**Locating the biaxial strain in the (010) plane that yields a desired minimum optical phonon frequency for TiSi (Cmmm)**

At which biaxial strain in the (010) plane does the minimum optical phonon frequency of TiSi (Cmmm) reach 122.9 cm⁻¹, within 1.0 cm⁻¹? We answer this with PBE calculations in CP2K 2026.2. The accessible settings are restricted to -1.6, -0.8, 0 and +1.6 %.

At 0 %, the initial calculation yields 135.3 cm⁻¹. Too high, but a single point leaves the direction open, so a second run follows at -0.8 %. It yields 128.9 cm⁻¹. Linear estimation from the two latest runs gives about -1.55 %. The nearest available setting is -1.6 %, which returns 123.3 cm⁻¹. The result is close enough to the target of 122.9 cm⁻¹, so no further runs are needed.